### Selecting crystals of space group Imm2 by isotopically pure lattice thermal conductivity at 300 K

For 12 crystals of space group Imm2, the question is which one has an isotopically pure lattice thermal conductivity at 300 K of 13 W/(m K) within 2 W/(m K). Runs use PET-OMAD-S with UPET, one crystal at a time.

The table lists the transverse speed of sound of every candidate, taken from earlier calculations.

```
candidate  transverse speed of sound (km/s)
Si9Pb                                   3.4
Si9Ge                                   4.3
ZnCdHgSe3                               1.7
Cd2HgSeS2                               1.6
In5SbAs4                                2.0
Al5SbAs4                                3.0
Al2InAs3                                2.6
ZnCdHgTe3                               1.5
AlIn2Sb3                                2.1
AlIn2P3                                 2.8
AlIn2As3                                2.3
B3SbAsP                                 4.3
```

Within crystals of space group Imm2, earlier data link a higher transverse speed of sound with a higher isotopically pure lattice thermal conductivity at 300 K in most cases. This guides the choice, and the rule is not applied beyond crystals of space group Imm2. A first calculation for ZnCdHgSe3 yields 1 W/(m K). The next candidate, In5SbAs4, has a higher transverse speed of sound of 2.0 km/s and gives 9 W/(m K). By linear estimate from the last two results, the target lies near a transverse speed of sound of 2.1 km/s. The closest remaining candidate, AlIn2Sb3 at 2.1 km/s, gives 10 W/(m K). Too low: the search moves to a higher transverse speed of sound, choosing AlIn2As3 (2.3 km/s). The result is 13 W/(m K). With this result the crystal meets the target of 13 W/(m K), after four runs in all.